**The band gap of crystals of space group P-43m: picking a crystal that meets a target**

Our goal is a crystal with a band gap of 0.6 eV, allowing 0.1 eV either way. There are 9 crystals of space group P-43m to choose from, and each calculation, done with LDA in Elk 10.4.9, covers one of them. The atomic positions and cell shapes were taken from a relaxation with PBEsol. Each candidate's mean atomic mass is known in advance and listed here.

```
candidate	mean atomic mass (u)
Al4Sb3As	68.52
Si3Ge4Sn	61.69
B4SbAs3	48.72
TaCu3S4	62.48
AlIn3Sb4	107.31
ZnCd3Te4	114.13
TaAu3S4	112.51
Al4Sb3P	63.02
B4Sb3As	60.43
```

Among crystals of space group P-43m, a higher mean atomic mass has mostly gone with a smaller band gap in earlier results, which tells us where to look. We start with B4SbAs3, which gives 1.0 eV. Too high a result points to a higher mean atomic mass, and Al4Sb3As, at 68.52 u, is calculated next, yielding 0.7 eV. This crystal fits the target, and the search is done.